Target: Fermi velocity of 9.641 ×10⁵ m/s, tolerance 0.300 ×10⁵ m/s. Candidates: 11 crystals that contain aluminium. Method: optB88-vdW. Program: VASP 6.6.1. Calculations are made one candidate at a time. Structural relaxation was performed separately, with PBEsol.

The mean atomic mass of each candidate is already known and is listed below.

| candidate | mean atomic mass (u) |
|---|---|
| MnAl2Co (P4/mmm) | 42.0 |
| AlWAs (I4mm) | 95.2 |
| TiAlCoRh (P4mm) | 59.2 |
| Al2BiP (R-3m) | 73.5 |
| AlInAs2 (Amm2) | 72.9 |
| Cr2Al (I4/mmm) | 43.7 |
| TiAlN2 (P-4m2) | 25.7 |
| VAlN2 (P-4m2) | 26.5 |
| AlInP2 (P-6m2) | 50.9 |
| AlInBi2 (Amm2) | 139.9 |
| AlRuN2 (P-4m2) | 39.0 |

Among crystals that contain aluminium, a higher mean atomic mass has mostly gone with a higher Fermi velocity in earlier results. The next candidate is chosen on this basis.

1. The first candidate is AlInAs2. Its Fermi velocity is 6.461 ×10⁵ m/s.
2. To raise the result, AlInBi2 is chosen, whose mean atomic mass is higher (139.9 u). Its value is 9.626 ×10⁵ m/s.

The result agrees with the target of 9.641 ×10⁵ m/s within the tolerance. This crystal is therefore the one sought, found after two runs.